**The uniaxial stress of Na3SbS4 (I-43m) as a function of strain along [111] under uniaxial stress**

Calculations with PBEsol, run in VASP, were set up to find the strain along [111] under uniaxial stress at which the uniaxial stress of Na3SbS4 (I-43m) reached -0.086 GPa, give or take 0.020 GPa. Only a fixed set of settings was available for the simulations: -2, -1, +1 and +2 %.

The first run, at +1 %, gave 0.060 GPa. With the current value too high, the search drew on a basic fact: more stretching needs more tensile stress. Following it, the next run was made at -1 % and gave -0.095 GPa.

This result fell within the tolerance, so no further runs were needed. In all, the search took two runs. Interpolated from the runs, the setting for exactly -0.086 GPa came out at about -0.88 %.